A maximum atomic spin moment of 4.78 μB, within 0.30 μB, is looked for among 11 crystals of space group Fm-3m. Candidates are calculated singly with PBE+U in VASP.

Values of volume per atom, known for each candidate from previous calculations, are summarised in the following table.

\begin{tabular}{lr}
\hline
candidate & volume per atom (Å³) \\
\hline
Ca2VNiO6 & 11.22 \\
Ca2VGaO6 & 11.28 \\
Sr2VCrO6 & 11.87 \\
LiTl2FeF6 & 14.77 \\
Gd3Pd20As6 & 17.18 \\
Sr2VRhO6 & 12.04 \\
Gd3Ni8Sb4 & 17.01 \\
Sr2GdSbO6 & 15.15 \\
Rb3FeF6 & 19.74 \\
Ba2MnMoO6 & 14.15 \\
Cs2KCrF6 & 19.34 \\
\hline
\end{tabular}

Earlier results for crystals of space group Fm-3m show that those with a larger volume per atom mostly have a larger maximum atomic spin moment. This was used to guide the choice of candidates.

First, Sr2VCrO6 is tried, giving 2.80 μB.

With the result below the target, Ba2MnMoO6 is calculated next, as its volume per atom of 14.15 Å³ is larger. This yields 4.58 μB.

Since the result lies within the tolerance of the target, the search among the crystals is ended here, after two runs.